Target: an ionisation energy of 5.115 eV (tolerance 0.100 eV) among 10 films with (110) faces. I run PBE+D3(BJ) in GPAW on one candidate after another. Structure relaxation was done earlier, with PBEsol. The band gap of every candidate is known from earlier calculations. I list them here.

| candidate | crystal structure | film | band gap (eV) |
|---|---|---|---|
| GaP(110) | zinc blende | 3.9 Å | 1.913 |
| MgSiN2(110) | I-42d | 9.8 Å | 2.665 |
| KF(110) | rock salt | 11.3 Å | 4.697 |
| CsCl(110) | CsCl type | 23.0 Å | 4.505 |
| K2SiF6(110) | Fm-3m | 11.5 Å | 6.891 |
| C(110) | diamond | 3.8 Å, H-capped | 2.750 |
| SiCO4(110) | C222_1 | 13.3 Å | 2.869 |
| Zn2GeO4(110) | I-42d | 12.6 Å | 2.061 |
| InCuSe2(110) | I-42d | 6.1 Å | 0.650 |
| AlCuTe2(110) | I-42d | 8.5 Å | 0.863 |

I go by a trend from earlier results for films with (110) faces: the ones with a larger band gap mostly also have a higher ionisation energy.

First candidate: MgSiN2(110). Its ionisation energy comes out as 5.310 eV. Since the value is too high, I pick Zn2GeO4(110), whose band gap is smaller at 2.061 eV. Result: 7.472 eV. Against the rule of thumb, Zn2GeO4(110) takes me further from the target. The band gap alone does not decide it, and I go on. Since the value is too high, I pick InCuSe2(110), whose band gap is smaller at 0.650 eV. Result: 5.102 eV. This is the crystal sought. Search finished after three runs.